Which of these 15 crystals that contain lanthanum reaches an elastic constant C33 of 112.9 GPa (within 10.0 GPa)? We check one candidate after another with PET-OMat-S calculations in UPET. The table below lists the volume per atom for each candidate, as found in earlier calculations.

| candidate | structure | volume per atom (Å³) |
|---|---|---|
| La2VAlO6 | P4/mmm | 11.8 |
| La6AlPb | P4/mmm | 31.9 |
| La2Zn6Sn3 | P-62m | 22.4 |
| La2FeCoSi2 | P-4m2 | 19.9 |
| La2AlAg5 | R-3m | 22.8 |
| LaTi2SbO6 | R3 | 12.9 |
| LaY2 | P-6m2 | 34.4 |
| LaFe2BiO6 | R-3 | 15.4 |
| LiLaAg | P-6m2 | 24.8 |
| LaPd2As2 | P4/mmm | 20.0 |
| La3ScAl2O9 | P4/mmm | 11.9 |
| LaCoCuGe2 | I-4m2 | 17.9 |
| LaCrSO2 | P4/mmm | 15.1 |
| La2AsN | P3m1 | 29.5 |
| LaOs3Si2 | P6/mmm | 17.1 |

Among crystals that contain lanthanum, a larger volume per atom has mostly gone together with a lower elastic constant C33 in earlier results, which helps guide the choice here. The first candidate, LaY2, gives 58.6 GPa. That is too low, so we pick a crystal with a smaller volume per atom next: La6AlPb, whose volume per atom is 31.9 Å³. It gives 54.4 GPa. La6AlPb does not follow the rule of thumb: its result moved away from the target. So the volume per atom is not everything, and we continue. Since that falls short, we go for a smaller volume per atom. La2AsN, with a volume per atom of 29.5 Å³, gives 113.6 GPa. This crystal meets the target of 112.9 GPa within the tolerance, and the search ends.